## Tuning the volume per atom of MgCdTe2 (P-4m2) by strain along [001] under uniaxial stress

The volume per atom of MgCdTe2 (P-4m2) should come to 33.66 Å³, within 0.02 Å³. The strain along [001] under uniaxial stress that achieves this is sought with PBEsol in GPAW. Runs are possible only at -2.4, -1.2, 0, +1.2 and +2.4 %.

Run one: −2.4 %, giving 33.41 Å³.

Because stretching a crystal usually gives it more volume, a value that is too low calls for a move toward −1.2 %. There the result is 33.49 Å³.

Drawing a straight line through the last two results puts the target at about +1.3 %. The run at +1.2 %, the nearest setting, gives 33.66 Å³.

Close enough to 33.66 Å³. The search stops after three runs.

Below, each run from the text above appears in sequence.

\begin{tabular}{lr}
\hline
strain (\%) & volume per atom (Å³) \\
\hline
-2.4 & 33.41 \\
-1.2 & 33.49 \\
1.2 & 33.66 \\
\hline
\end{tabular}